The task was to find the thickness of a film with (11-20) faces at which the minimum direct gap of AlInAs2 (P3m1) reached 2.66 eV, within 0.07 eV. This was answered with calculations using HLE16 in VASP. The crystal structures had been relaxed beforehand with HSE06. Runs were limited to 4.1, 8.3, 12.4 and 16.6 Å, and the answer was sought among these settings only.

Starting at 12.4 Å, the calculation returned 1.55 eV.

The value was below the target. Since a single run gave no direction, we tried 16.6 Å next, which gave 1.36 eV.

That moved away from the target, and we turned to the other side with a run at 8.3 Å, which gave 1.91 eV.

Since the last step had not gone far enough, the next run was at 4.1 Å. The result was 2.68 eV.

This was close enough to the target, and we stopped the search at that point.